This search concerns 9 crystals of space group P-6m2 that contain phosphorus, of which one with a density of states near the Fermi level within 0.02 states/eV per atom of 0.75 states/eV per atom is to be found. Each candidate is evaluated separately in GPAW with PBEsol.

For each candidate, the mean nearest-neighbour distance has been obtained in earlier calculations. These values are listed here.

| candidate | mean nearest-neighbour distance (Å) |
|---|---|
| Ba2Hf2P3Cl3 | 2.73 |
| Ni2AsP | 2.35 |
| Ba2Hf2P3F3 | 2.53 |
| Ba2Hf2P3I3 | 2.88 |
| V4P2O | 2.09 |
| SnPF | 2.58 |
| Cu3AsP | 2.25 |
| Ba2Cu2AsP | 2.73 |
| Sc2AlP3 | 2.60 |

For crystals of space group P-6m2 that contain phosphorus, earlier results indicate that the density of states near the Fermi level is mostly lower where the mean nearest-neighbour distance is larger. The candidates are chosen on this basis.

1. Starting with Sc2AlP3, a value of 0.19 states/eV per atom was obtained.
2. Being below the target, the result points to a smaller mean nearest-neighbour distance. For Cu3AsP (mean nearest-neighbour distance 2.25 Å), the calculation gave 0.74 states/eV per atom.

The value falls within the tolerance, so the search was stopped at this crystal.